Among 9 crystals of three elements, I looked for one with a band gap of 4.550 eV to within 0.200 eV. The calculations were done with PBE0 in VASP 6.6.1, one candidate at a time. The relaxation of the structures was done separately, with PBEsol, before these calculations. The table below gives the known mean atomic mass of each candidate.

```
candidate     structure  mean atomic mass (u)
GaAlP2             Pmm2                 39.66
Si4GeSn           I-4m2                 50.61
Ca2As2O7           C2/m                 31.09
LiZnN      half-Heusler                 28.78
Li3BrCl2         I4/mmm                 28.60
Mn3Hg2O8           C2/m                 53.38
HfTi3O8            C2/m                 37.51
TiSi2O6            C222                 22.23
NbO2F              Amm2                 35.98
```

For crystals of three elements, earlier results suggest that the mean atomic mass and the band gap mostly move in opposite directions: a higher mean atomic mass tends to mean a smaller band gap. I chose the candidates with this in mind. The first candidate was Li3BrCl2, with a band gap of 7.762 eV. That is too high, so the next candidate has a higher mean atomic mass: GaAlP2, with 39.66 u. It gave 2.977 eV. Drawing a straight line through the last two results, the target should lie near a mean atomic mass of 36.02 u. The closest remaining candidate is NbO2F (35.98 u), which gave 3.873 eV. A straight line through the last two results puts the target at a mean atomic mass of about 33.20 u. Of the candidates left, Ca2As2O7 comes nearest, at 31.09 u, and it gave 6.134 eV. After four runs, the search has come up empty. Going by the results so far and the rule we used to steer it, the crystal we want should have a mean atomic mass between 31.09 u and 35.98 u, but none of the remaining candidates falls in that range. The closest we got was NbO2F, at 3.873 eV.